## Density of states near the Fermi level of BaSn3 (P6_3/mmc) as a function of share of Sn replaced by Ge

This section describes a search for the share of Sn replaced by Ge that brings the density of states near the Fermi level of BaSn3 (P6_3/mmc) to 0.435 states/eV per atom, within a tolerance of 0.006 states/eV per atom. All runs used LDA in VASP. Runs could be performed only at 0, 16.7, 66.7, 83.3 and 100 %.

Starting at 100 %, we obtain 0.312 states/eV per atom. Because the first run was made at an extreme setting and its value came out too low, the search can move in one direction only. With 66.7 %, the result is 0.352 states/eV per atom. The last step went in the right direction but not far enough, so the next run goes further, to 16.7 %. It gives 0.439 states/eV per atom. This is within the tolerance, so the search is complete. By interpolation between the runs, the exact value of 0.435 states/eV per atom corresponds to about 19.0 %.